Using the unnamed code with PBEsol, we search for the isotropic strain at which the volume per atom of MoS2 (P6_3/mmc) equals 16.6 Å³ to within 0.1 Å³. Only the following settings can be computed: 0, +0.6, +1.2, +1.8 and +2.4 %.

We start with +1.8 % and obtain 17.2 Å³. We know that a stretched lattice has more volume per atom. With the current value too high, this points to +0.6 % as the next setting, and the run there gives 16.6 Å³. The result is within the tolerance of the target value, so no further runs are needed. In total the search took two runs.